Among 12 crystals with the rock-salt structure, one with a density of states near the Fermi level of 0.53 states/eV per atom within 0.01 states/eV per atom is sought. Candidates are calculated one after another using PBE+D3(BJ) in VASP. Values of volume per atom for the candidates, obtained in earlier calculations, are collected in the table below.

| candidate | volume per atom (Å³) |
|---|---|
| LuTe | 26.5 |
| LuS | 18.8 |
| AuSe | 19.9 |
| GeC | 10.3 |
| BeTe | 18.4 |
| LaTe | 32.8 |
| PtTe | 21.0 |
| InTe | 29.6 |
| GaAs | 18.8 |
| CdO | 13.3 |
| ZnSe | 18.5 |
| InAs | 22.8 |

In earlier work on crystals with the rock-salt structure, crystals with a larger volume per atom were mostly found to have a higher density of states near the Fermi level. The search uses this tendency to select candidates.

Calculated first, AuSe has a density of states near the Fermi level of 0.47 states/eV per atom. This is too low, so a crystal with a larger volume per atom is taken next: InAs, whose volume per atom is 22.8 Å³. It gives 0.57 states/eV per atom. Joining the two latest results by a straight line gives a volume per atom of roughly 21.6 Å³ for the target. Among those left, PtTe (21.0 Å³) is nearest, and its result is 0.53 states/eV per atom. This crystal thus meets the target of 0.53 states/eV per atom within the tolerance and ends the search after three runs.